This search asks at which biaxial strain in the (001) plane the minimum direct gap of Si11Sn (P-4m2) reaches 0.234 eV, within 0.010 eV. r2SCAN calculations in VASP answer it. A run is possible at 0, +1, +2 and +3 %, and at no setting in between or beyond.

The search begins at 0 %, which gives 0.498 eV. A value that is too high at the outermost setting leaves only one direction open. The search therefore tries +1 % next and obtains 0.464 eV. The result approaches the target but stops short, so we push on to +3 % and get 0.239 eV. That matches the target of 0.234 eV within the tolerance, and the search ends after three runs.